## Selecting crystals of space group I4/mmm by volume per atom

Calculations with rSCAN in VASP 6.6.1, done one candidate at a time, are used to find which of 9 crystals of space group I4/mmm has a volume per atom of 13.15 Å³ within 0.50 Å³.

Known values of mean atomic mass for all candidates are listed below.

```json
[
  {"candidate": "HfNi2Si2", "mean atomic mass (u)": 70},
  {"candidate": "LaPd2As2", "mean atomic mass (u)": 100},
  {"candidate": "YNi2B2C", "mean atomic mass (u)": 40},
  {"candidate": "BaPd2As2", "mean atomic mass (u)": 100},
  {"candidate": "Cd5SeS4", "mean atomic mass (u)": 77},
  {"candidate": "Pb3Te2S", "mean atomic mass (u)": 151},
  {"candidate": "BaZn2As2", "mean atomic mass (u)": 84},
  {"candidate": "LaNi2B2C", "mean atomic mass (u)": 48},
  {"candidate": "TiW2", "mean atomic mass (u)": 139}
]
```

The choice is guided by earlier results for crystals of space group I4/mmm: those with a higher mean atomic mass mostly have a larger volume per atom.

A first calculation, for Pb3Te2S, yields 32.14 Å³.

With the result too high, LaNi2B2C is chosen for its lower mean atomic mass of 48 u. It returns 11.58 Å³.

With the result too low, HfNi2Si2 is chosen for its higher mean atomic mass of 70 u. It returns 13.31 Å³.

This crystal matches the target of 13.15 Å³ and is the one that was looked for. The search ends after three runs.